The goal is to find the biaxial strain in the (001) plane that gives TaWMo2 (P2/m) a strain normal to the plane of -0.771 %, within 0.200 %. Calculations with PBE in VASP 6.6.1 are used for this. We were limited to runs at -2, -1, +1 and +2 %.

A first run is made at -2 %. It gives 2.040 %.

So far the result is too high. Since a crystal that is stretched in a plane usually gets thinner across it, the next setting should be -1 %. The run with -1 % gives 0.983 %.

The last two runs define a straight line. This line reaches the target at roughly +0.7 %. The run at the nearest setting, +1 %, gives -0.899 %.

This value is close enough to -0.771 %. No further runs are needed.